We calculate the band gap of 16 crystals that contain zinc one by one with PBEsol in VASP 6.6.1 until one lands within 0.100 eV of 2.192 eV.

The following table gives the mean nearest-neighbour distance of the candidates, taken from earlier calculations.

| candidate | structure | mean nearest-neighbour distance (Å) |
|---|---|---|
| Mg3ZnTeSe2S | Amm2 | 2.519 |
| Sc2ZnTe2Se2 | C2 | 2.549 |
| Zn2SnO4 | Pbam | 1.955 |
| MnZnS2 | P-6m2 | 2.363 |
| Ca2ZnMoO6 | I4/m | 2.019 |
| MgZn3Si4N8 | P1 | 1.818 |
| Zn4InAs3 | P4/mmm | 2.626 |
| Zn4SeO3 | P-43m | 2.060 |
| Zn4SiGeO8 | I-4 | 1.778 |
| Rb2MgZnF6 | P4/mmm | 2.202 |
| Zn2Be2Te2SeS | P3m1 | 2.361 |
| Zn6Sb3As | R-3m | 2.576 |
| ZnP4 | P4_12_12 | 2.244 |
| Zn2SiO4 | Cmmm | 1.817 |
| ZnCd7Se8 | P3m1 | 2.599 |
| Mg2ZnSnO4 | P4/mmm | 2.262 |

Within crystals that contain zinc, a larger mean nearest-neighbour distance mostly means a smaller band gap, as earlier results show. This trend steers the selection.

First, Zn2SnO4 yields 1.260 eV. That is too low, so the next candidate has a smaller mean nearest-neighbour distance: Zn4SiGeO8, at 1.778 Å. It gives 2.290 eV. That value meets the target, which identifies this crystal and ends the search.